We set out to find which of 9 crystals of space group P6_3/mmc has a minimum direct gap of 0.36 eV, within 0.09 eV, calculating the minimum direct gap with PBE+D3 in CP2K for one candidate at a time. Earlier calculations have already given the volume per atom for every candidate, and these values are collected in the following table.

| candidate | volume per atom (Å³) |
|---|---|
| AgBiO2 | 19.1 |
| K3Sb | 43.5 |
| NaS | 22.0 |
| LiCuS | 14.4 |
| GaAgO2 | 12.4 |
| GaInO3 | 12.0 |
| InTe | 36.7 |
| LaAgO2 | 19.7 |
| SrO | 20.5 |

Among crystals of space group P6_3/mmc, a larger volume per atom has generally gone together with a smaller minimum direct gap in earlier results, so the search was steered accordingly. We began with GaInO3 and obtained a minimum direct gap of 1.53 eV. Since the value lay above the target, the next candidate was NaS, which has a larger volume per atom of 22.0 Å³, and its calculation returned 1.21 eV. With the value above the target, we moved to InTe, whose volume per atom of 36.7 Å³ is larger, and found 0.16 eV. After three runs, the search closes without finding the crystal it was looking for. The rule behind the search, applied to the results so far, calls for a volume per atom between 22.0 Å³ and 36.7 Å³, but no candidate that remains untried lies within those bounds. Of the crystals computed, InTe came closest, with 0.16 eV.